# Which of the crystals of space group Cmm2 reaches the target formation energy

The study searches 9 crystals of space group Cmm2 for one with a formation energy of -2.4166 eV/atom, within 0.1000 eV/atom. We compute the formation energy for one candidate after another, using MACE-MPA-0 in MACE.

Each candidate already has a calculated volume per atom, shown in the table.

```
candidate,volume per atom (Å³)
Hf2TiNbO8,12.197
HfSiSn2O8,11.302
Si5Sn2Pb,26.060
Ga2In2SbP3,25.837
YScSi3N4O3,11.598
Hf2TiNbSe8,25.186
Hf2TiNbS8,21.385
Zr2HfTiO8,12.510
MnW,13.938
```

Earlier work on crystals of space group Cmm2 shows the formation energy mostly rising together with the volume per atom, so candidates with a larger volume per atom are expected to have a higher formation energy.

MnW comes first and gives 0.0997 eV/atom.

Since the value lies above the target, we choose a smaller volume per atom and calculate HfSiSn2O8 (11.302 Å³), which gives -2.4557 eV/atom.

This crystal is the one the search looks for, so it ends here.